### Control of the lattice parameter a of AlN (rock salt) by share of Al replaced by Ga

The aim was to find the share of Al replaced by Ga that brings the lattice parameter a of AlN (rock salt) to 4.2666 Å, within 0.0100 Å. The calculations used MACE-MPA-0 in MACE. Runs can be performed at 0, 25, 50, 75 and 100 %, and at no other setting.

The initial run at 50 % resulted in 4.1735 Å.

Since one run alone gives no direction and the value was too low, a second run followed at 0 %. It yielded 4.0464 Å.

Drawing a straight line through the last two results gives about 87 % for the target. The closest setting available, 75 %, gave 4.2195 Å.

A straight line through the last two runs reaches the target at about 95 %. The nearest available setting is 100 %, which gave 4.2644 Å.

This meets the tolerance. In total, the search required four runs.

The table that follows reports each run in the order of calculation.

| share replaced (%) | a (Å) |
|---|---|
| 50 | 4.1735 |
| 0 | 4.0464 |
| 75 | 4.2195 |
| 100 | 4.2644 |